## Search for the shear strain between [0001] and [1-100] that gives GaN (wurtzite) the wanted minimum direct gap

Here the question is at what shear strain between [0001] and [1-100] the minimum direct gap of GaN (wurtzite) comes to 1.820 eV within 0.006 eV, and it is answered by PBEsol calculations run in Quantum ESPRESSO. Only the settings 0, +1.5, +3 and +4.5 % were accessible in the calculations.

The search begins at 0 %, where the result is 1.891 eV. Here the opening run sat at a limit of the range and came out too high. The search therefore turns to the remaining side, where +3 % gives 1.818 eV. Since this is within the tolerance, no further runs are needed, and the search is complete after two runs.